Screening oxygen interstitials in crystals that contain platinum by their defect formation energy

We wish to identify which of 13 oxygen interstitials in crystals that contain platinum comes within 0.100 eV of a defect formation energy of 0.757 eV. Each candidate is calculated separately in SevenNet 0.13.0 with SevenNet-0.

Before we begin, it is helpful to see the maximum shift of a host atom of each candidate. The values in the table come from earlier calculations.

| candidate | crystal structure | defect | max. shift of a host atom (Å) |
|---|---|---|---|
| Pt | fcc | O interstitial, cell of 28 atoms | 0.2 |
| NaPt2 | cubic Laves | O interstitial, cell of 25 atoms | 0.3 |
| Cu3Pt | Cu3Au type | O interstitial, cell of 33 atoms | 0.2 |
| GdPtBi | half-Heusler | O interstitial, cell of 25 atoms | 0.5 |
| PtRu | P4/mmm | O interstitial, cell of 33 atoms | 0.3 |
| PdPtGe2 | Pmn2_1 | O interstitial, cell of 33 atoms | 0.5 |
| Al3Pt2 | P-3m1 | O interstitial, −0.8% biaxial strain in the (0001) plane, cell of 31 atoms | 0.3 |
| Sr4Au3PtAs4 | P6_3/mmc | O interstitial, cell of 25 atoms | 0.3 |
| PdPtSi | I-4m2 | O interstitial, +3% biaxial strain in the (001) plane, cell of 25 atoms | 0.2 |
| PtSi | Pnma | O interstitial, cell of 33 atoms | 0.4 |
| Pd2PtIrSi4 | Pm | O interstitial, cell of 33 atoms | 0.5 |
| TiPtGe | R3m | O interstitial, −0.5% biaxial strain in the (111) plane, cell of 25 atoms | 0.3 |
| CuPt | R-3m | O interstitial, cell of 33 atoms | 0.3 |

Within oxygen interstitials in crystals that contain platinum, earlier results show that the defect formation energy is mostly lower when the maximum shift of a host atom is larger. This observation guides the choice that follows. To begin with, we calculate the O interstitial in TiPtGe and find a defect formation energy of -0.177 eV. This is too low, so we next choose a crystal with a smaller maximum shift of a host atom: the O interstitial in Pt, whose maximum shift of a host atom is 0.2 Å. It gives 0.772 eV. This crystal therefore meets the target of 0.757 eV, and the search is complete. It took two runs.